We wanted to find the strain along [100] under uniaxial stress at which TiO2 (I4_1/amd) had a mean nearest-neighbour distance of 1.904 Å, give or take 0.001 Å. For that we ran rigid-ion Morse in LAMMPS. Only the settings -1.5, -1, -0.5 and 0 % are admissible for the calculations.

We started at 0 % and got 1.919 Å. At this point the value was too high. We knew that stretching a crystal usually moves its atoms apart, so we moved to −1 %, which gave 1.909 Å. A straight line through the last two runs reached the target at about −1.50 %. The nearest setting available was −1.5 %, and it gave 1.905 Å. So we had hit the target within the tolerance and stopped.